The aim was to find, among 13 crystals that contain beryllium, a crystal whose effective electron mass is 0.233 mₑ to within 0.020 mₑ. Each candidate was calculated separately using PBEsol in VASP 6.6.1. Earlier calculations provide the minimum direct gap for every candidate, as shown in the following table.

| candidate | structure | minimum direct gap (eV) |
|---|---|---|
| BeCdNCl | P3m1 | 0.47 |
| Be3Cd3Se5S | P3m1 | 1.05 |
| ZnBe2CdO4 | Pm | 1.43 |
| ZnBeHgTe3 | P3m1 | 0.50 |
| CsBe4P3 | P4/mmm | 0.75 |
| Be2GeSnP4 | I-4 | 1.04 |
| Zn3BeS4 | P-43m | 2.77 |
| BeCd5Se3S3 | P3m1 | 0.72 |
| Be3B2O6 | P4_2/mnm | 7.84 |
| Li2BeSiO4 | C222_1 | 5.65 |
| BeSe | zinc blende | 4.26 |
| Be2Cd4Te5Se | Pmm2 | 0.95 |
| Zn2BeHgTe4 | C2 | 0.93 |

Earlier results for crystals that contain beryllium show that those with a larger minimum direct gap mostly also have a larger effective electron mass, and this is used to guide the choice of candidates.

The calculation for Be3Cd3Se5S, the first candidate, gives 0.153 mₑ. The value is too low. Moving to a larger minimum direct gap, the next candidate was Zn3BeS4, with 2.77 eV, and it gave 0.230 mₑ. The result agrees with 0.233 mₑ, which identifies this crystal as the one sought.